## Finding the thickness of a film with (100) faces that gives ZrSi (Pnma) a target mean nearest-neighbour distance

At which thickness of a film with (100) faces does the mean nearest-neighbour distance of ZrSi (Pnma) come to 2.563 Å, within 0.002 Å? To answer this, PET-OMAD-S calculations are run in UPET at several settings. Runs are available only at the following settings: 3.5, 6.9, 10.4 and 13.9 Å.

The search starts at 3.5 Å, where the result is 2.542 Å.

With the first run at the edge of the available settings already too low, the search can only continue in one direction. It proceeds to 6.9 Å, where the result is 2.562 Å. This value matches 2.563 Å within the tolerance, which ends the search.